Our goal here: a density of 8.944 g/cm³ for Cu (fcc), within 0.007 g/cm³, by choosing the right biaxial strain in the (001) plane. All runs are done with PBE in VASP 6.6.1. Calculations are limited to this set: -2.25, -1.5, -0.75 and 0 %.

We start at 0 % and get 8.798 g/cm³.

It helps to remember that stretching a crystal usually lowers its density. Our value is too low, so -0.75 % is the next setting on the right side, and it gives 8.843 g/cm³.

Fitting a straight line to the last two points gives about -2.43 %. The closest setting we can use is -2.25 %, with a result of 8.941 g/cm³.

That is close enough to 8.944 g/cm³, and the search ends after three runs.